## La2ScAlO6 (P4/mmm): finding the pressure that gives a chosen lattice parameter c

The aim here is to find the pressure that gives La2ScAlO6 (P4/mmm) a lattice parameter c of 7.608 Å, within 0.003 Å. I ran the calculations with LDA in Quantum ESPRESSO 7.5. Runs can be done at 0, 1.5, 3 and 4.5 GPa and at no other setting.

I began with a run at 1.5 GPa and got 7.643 Å.

The value so far is too high. Since pressure usually shortens the lattice parameters, I moved to 4.5 GPa, which gave 7.609 Å. Since this lies within the tolerance, no further runs were needed. The search took two runs in total.